At which strain along [1-100] under uniaxial stress does the volume per atom of TaWC2 (R-3m) come to 10.92 Å³, within 0.01 Å³? We answer this with PET-OMat-S calculations in UPET 0.3.1. The search is limited to the settings -0.8, 0, +0.8 and +1.6 %.

We start at 0 %. The result is 10.85 Å³. The value so far is too low. We know that stretching a crystal usually gives it more volume. The next setting is therefore +0.8 %. It gives 10.88 Å³. The linear estimate from the last two runs is about +1.87 %. We run the nearest setting, +1.6 %. The result is 10.92 Å³. The result is close enough to 10.92 Å³. No further run is needed.